Calculations with r2SCAN+D3(BJ)-ATM in the unnamed plane-wave code are used to identify, among 8 crystals of three elements, a crystal with an effective electron mass of 0.242 mₑ, within 0.010 mₑ. Candidates are taken one at a time. Structural relaxation preceded these calculations and was performed with PBE.

The candidates and their band gaps, taken from earlier calculations, are as follows.

```
candidate          band gap (eV)
Al2SbAs (P-4m2)              1.1
ZrSn2N4 (Pm)                 1.0
Si3Ge3N8 (Cc)                3.6
K6InAs3 (P2_1/m)             0.7
Mg6ZnSe7 (R-3m)              1.5
Cs6InAs3 (P2_1/m)            0.9
Mg6ZnS7 (R-3m)               2.4
ZrHf2N4 (Pm)                 2.6
```

In selecting candidates, use was made of the observation that crystals of three elements with a larger band gap mostly have a larger effective electron mass, according to earlier results.

The first candidate is Si3Ge3N8, with a calculated effective electron mass of 0.367 mₑ. The result lies above the target, so ZrHf2N4, whose band gap is smaller at 2.6 eV, is calculated next. It yields 0.764 mₑ. The result for ZrHf2N4 moved away from the target, contrary to the rule of thumb, so the band gap does not alone determine the outcome. The search continues. To lower the result, a candidate with a smaller band gap is selected: K6InAs3 (0.7 eV), giving 0.181 mₑ. By a straight line through the last two points, the target corresponds to a band gap of about 0.9 eV. Cs6InAs3, with 0.9 eV, is the closest of the remaining crystals and gives 0.250 mₑ. This crystal is therefore the one sought.